Among 11 crystals of space group I4_1/a, the one with a minimum direct gap of 3.19 eV, within 0.10 eV, was sought by calculating one candidate after another with PBE in GPAW 26.7.0. The calculations start from structures that had already been relaxed with PBEsol.

Known values of the mean atomic mass for all candidates are collected in the following table.

| candidate | mean atomic mass (u) |
|---|---|
| GeSnO4 | 43 |
| HfSnO4 | 60 |
| VAlO4 | 24 |
| HfGeO4 | 53 |
| CaWO4 | 48 |
| LuVO4 | 48 |
| VInO4 | 38 |
| YVO4 | 34 |
| Li4NF | 10 |
| CaMoO4 | 33 |
| ZrHfO4 | 56 |

Earlier results for crystals of space group I4_1/a show that those with a higher mean atomic mass mostly have a larger minimum direct gap, and this guided the choice of candidates. The search begins with GeSnO4, which gives a minimum direct gap of 1.32 eV. As the result falls short of the target, HfSnO4, with a higher mean atomic mass of 60 u, is calculated next and gives 3.20 eV. This is the crystal the search was looking for, so no further candidates were examined.